Problem: which of 8 crystals of space group P6_3cm has a band gap of 3.30 eV, within 0.07 eV? We calculate the band gap one candidate at a time, with PBEsol in VASP.

For all candidates, the mean atomic mass is known in advance. The values are as follows.

```
candidate  mean atomic mass (u)
Ag3As                       100
YGaO3                        41
LuGaO3                       59
Li8SiO6                      12
ScGaO3                       33
Li8GeO6                      15
Li8TiO6                      13
Li8SnO6                      18
```

Among crystals of space group P6_3cm, a higher mean atomic mass mostly goes with a smaller band gap. This is known from earlier results. It helps us choose the next candidate.

The first candidate is LuGaO3. Its band gap comes out as 2.73 eV.

The last result lies below the target. We pick ScGaO3, since its mean atomic mass of 33 u is lower. Its result is 3.28 eV.

The result agrees with the target 3.30 eV within the tolerance. The search ends with this crystal after two runs.